Using MACE with MACE-MPA-0, we search for the share of Ga replaced by Al that brings the bulk modulus of ZnGa4CdO8 (C2/m) to 173 GPa within 1 GPa. The accessible settings are restricted to 25, 50, 75 and 100 %.

The run at 50 % returns 178 GPa. Too high, but the trend is not yet known. A second run at 75 % yields 183 GPa. The last two results, joined by a straight line, meet the target near 25 %. At 25 %, the closest available setting, the value is 173 GPa. This satisfies the tolerance, and the search is complete after three runs.